Goal: a volume per atom of 13.90 Å³ for NiCu2Sn (Cmcm), within 0.02 Å³, by varying the biaxial strain in the (001) plane. All runs use PBE in GPAW. The available settings are -1, -0.5, 0, +0.5 and +1 %. Runs at other settings are not possible.

The first run, at 0 %, gives 13.98 Å³. With the value too high, the search moves toward -1 % because stretching a crystal usually gives it more volume. That run gives 13.83 Å³.

Drawing a straight line through the last two runs puts the target at about -0.53 %. The run at -0.5 %, nearest to it, gives 13.90 Å³. This is within the tolerance, so the search ends.